We determine the biaxial strain in the (100) plane at which FeAsS (P2_1/c) attains a density of 6.69 g/cm³ to within 0.02 g/cm³, using PET-OMat-S in UPET. Runs can be carried out only at -4.5, -3, -1.5 and 0 %, with no intermediate settings.

A first calculation at 0 % returns 6.22 g/cm³. -3 % is chosen next because the value is too low and stretching a crystal usually lowers its density. This run gives 6.52 g/cm³.

Linear estimation from the two latest runs gives about -4.7 %. The nearest available setting is -4.5 %, which returns 6.68 g/cm³. This lies within the tolerance, and the search ends after three runs.